**Target minimum direct gap: a search over crystals with the zinc-blende structure**

Calculations with AM05 in Quantum ESPRESSO 7.5 are run on 8 crystals with the zinc-blende structure, one after the other, until one has a minimum direct gap of 1.837 eV within 0.100 eV.

The volume per atom of each candidate is known from earlier calculations:

| candidate | volume per atom (Å³) |
|---|---|
| AlSb | 29.3 |
| ZnTe | 28.2 |
| SrO | 21.5 |
| AlP | 20.6 |
| GaAs | 22.8 |
| SiSn | 27.1 |
| SiC | 10.4 |
| AlAs | 23.0 |

For crystals with the zinc-blende structure, a larger volume per atom mostly goes with a smaller minimum direct gap. The choice of candidate follows this.

We start with ZnTe, which gives 1.288 eV. This is too low. A crystal with a smaller volume per atom is next: SiSn, with 27.1 Å³. It gives 0.598 eV. This goes against the rule of thumb: SiSn moved the value away from the target. So the volume per atom alone does not decide it. We continue. To bring the value up, a crystal with a smaller volume per atom is chosen. This is SrO (21.5 Å³), which gives 3.479 eV. From a straight line through the last two points, the target lies near a volume per atom of 24.7 Å³. We take AlAs, at 23.0 Å³, and get 1.854 eV. This is the crystal sought. The search ends after four runs.